The question is which biaxial strain in the (110) plane gives ZnTe (zinc blende) a maximum zone-centre phonon frequency without LO shift of 184.04 cm⁻¹, within 0.80 cm⁻¹. Runs at several settings with PBE in VASP answer it. For reference, the available settings are -3, -2, -1 and 0 %, and no others.

A first run is made at 0 %. The result is 167.69 cm⁻¹. Since the first run already used the outermost setting and fell short, only one side of the range is left to try. With -2 %, the value comes out at 179.65 cm⁻¹. A linear estimate from the last two runs puts the target near -2.7 %. The closest setting that can be used is -3 %, and it gives 184.12 cm⁻¹. This lies within the tolerance, so the search ends after three runs.